Screening of crystals of three elements for a target density

It is to be found which of 9 crystals of three elements reaches a density of 6.274 g/cm³ to within 0.100 g/cm³. For this, LDA calculations in SIESTA 5.4.2 are run on one candidate at a time.

The mean atomic mass of each candidate is already known and is listed below.

```
candidate          mean atomic mass (u)
VPdPt (Pmmm)                        117
LiGa2Au (Heusler)                    86
SiSn3C4 (P3m1)                       54
ZrNbC (P2/m)                         65
Al4As3P (Amm2)                       45
ZrTeSe (P3m1)                        99
TaAl2Cu (P4/mmm)                     75
CaZn3Cu2 (Cmmm)                      61
WMo3Te8 (P-6m2)                     124
```

Among crystals of three elements, a higher mean atomic mass has mostly been found together with a higher density in earlier results. The choice of the next candidate is guided by this. A first calculation was made for CaZn3Cu2, giving 6.699 g/cm³. The last result lies above the target, which points to a crystal with a lower mean atomic mass. SiSn3C4, at 54 u, produces 6.264 g/cm³. This is the crystal that was looked for, and no further candidates are examined. In total, two runs were required.